**Finding the pressure that gives Na3LiZn2S4 (Imm2) the wanted volume per atom**

We seek the pressure at which Na3LiZn2S4 (Imm2) attains a volume per atom of 17.54 Å³ to within 0.40 Å³, determining it through LDA calculations in SIESTA. It should be kept in mind that the available settings are limited to 0, 5, 10 and 20 GPa.

Starting at 10 GPa, one obtains 15.63 Å³. The result so far was too low, and since pressure lowers the volume per atom, the next run used 5 GPa, which gave 16.75 Å³. Linear estimation from the two most recent results places the target near 1.5 GPa. The closest setting on offer is 0 GPa, where the result is 18.54 Å³. Although the neighbouring settings 0 GPa and 5 GPa bracket the target of 17.54 Å³, neither result lies within the tolerance, so no setting meets the requirement. Of the two, 5 GPa comes closest with 16.75 Å³, and linear interpolation places the target at about 2.8 GPa.

The following table gathers all of the runs just described, kept in their original sequence.

```
pressure (GPa)  volume per atom (Å³)
10                             15.63
5                              16.75
0                              18.54
```